Searching films with (001) faces for a target electron affinity

Among 9 films with (001) faces, I search for an electron affinity of 1.70 eV within 0.10 eV, using HSE06 in VASP 6.6.1 for one candidate after another. I used structures that had been relaxed beforehand with r2SCAN.

For each candidate, the band gap is available from earlier calculations:

```
candidate    crystal structure              film  band gap (eV)
CdO(001)             rock salt            11.8 Å           0.98
TiO2(001)                 C2/m            12.5 Å           4.02
GeO2(001)             P4_12_12             9.0 Å           3.95
BaCeO3(001)               Pnma            12.4 Å           4.05
MgH2(001)               rutile            13.5 Å           4.42
GeSn(001)                 Pmma  12.3 Å, H-capped           0.57
CdSb(001)                 Pbca             8.5 Å           1.35
PbSe(001)            rock salt            12.4 Å           1.54
SiSn(001)                 Pmma  18.3 Å, H-capped           0.70
```

I chose candidates with this in mind: among films with (001) faces, earlier results show that the electron affinity is mostly smaller where the band gap is larger.

The first candidate is CdO(001), with an electron affinity of 4.71 eV. Too high, so next comes MgH2(001) with a larger band gap of 4.42 eV, giving 1.66 eV. This crystal meets the target of 1.70 eV, which ends the search.